The volume per atom of CoCuAg2 (P-6m2) as a function of biaxial strain in the (0001) plane: locating a target value

Aim of this experiment: find the biaxial strain in the (0001) plane that brings the volume per atom of CoCuAg2 (P-6m2) to 14.65 Å³ (tolerance 0.01 Å³). Method: EAM, as implemented in LAMMPS 22 Jul 2025. Each run must use one of the settings -0.5, 0, +0.5 and +1 %. Other settings are not available.

Run 1 is made at 0 %. Result: 14.58 Å³. Known from physics: stretching a crystal usually gives it more volume. With the current value too low, the search moves to +1 % and obtains 14.73 Å³. A straight line through the last two runs reaches the target at about +0.47 %. The nearest available setting is +0.5 %, which gives 14.65 Å³. Since this value is within the tolerance, we stop here, after three runs.